**Screening crystals that contain zirconium by effective hole mass**

We have 11 crystals that contain zirconium. We want one whose effective hole mass is 0.4 mₑ, give or take 0.1 mₑ. Candidates are calculated one by one with LDA in SIESTA 5.4.2. The structures were relaxed beforehand with PBEsol. Each candidate's band gap is already known from earlier work. Here they are.

| candidate | structure | band gap (eV) |
|---|---|---|
| ZrHfGe2O8 | I-4m2 | 4.1 |
| ZrTiO4 | Cm | 2.5 |
| Zr3HfS8 | I-42m | 0.7 |
| Ca2ZrGeO6 | Amm2 | 2.7 |
| ZrTiO4 | Cmmm | 2.0 |
| ZrHfO4 | Pmmm | 3.4 |
| Ba3Zr2Nb2O12 | R-3m | 2.0 |
| ZrSO | P2_13 | 2.3 |
| ZrHfPb2O6 | P4mm | 2.1 |
| ZrHfGe2O8 | I-4 | 3.8 |
| MgZrAl2O6 | Imm2 | 3.5 |

Earlier results for crystals that contain zirconium show a pattern. Those with a larger band gap mostly have a larger effective hole mass. This guides our choice.

Our first choice is ZrHfGe2O8 (I-4). The calculation gives 2.9 mₑ.

This is above the target. Next comes Zr3HfS8, whose band gap is smaller: 0.7 eV. It gives 0.4 mₑ.

This crystal meets the target of 0.4 mₑ. The search is complete.